### Search over biaxial strain in the (001) plane for a target minimum direct gap in La2MgO4 (I4/mmm)

The task for La2MgO4 (I4/mmm) is to find the biaxial strain in the (001) plane that brings its minimum direct gap to 2.527 eV, within 0.008 eV, using LDA (VWN) calculations in FLEUR MaX-R8.1. Structures were relaxed beforehand with r2SCAN. Available settings for the runs: -0.8, 0, +0.8 and +1.6 %, and no others.

At 0 %, the first calculation returns 2.470 eV.

The value lies below the target. Since one run cannot tell which direction helps, a second is made at +1.6 %, with 2.580 eV.

From the last two runs, a linear estimate gives roughly +0.83 %. The closest setting that can be run is +0.8 %, and it yields 2.526 eV.

This meets the tolerance. Search finished.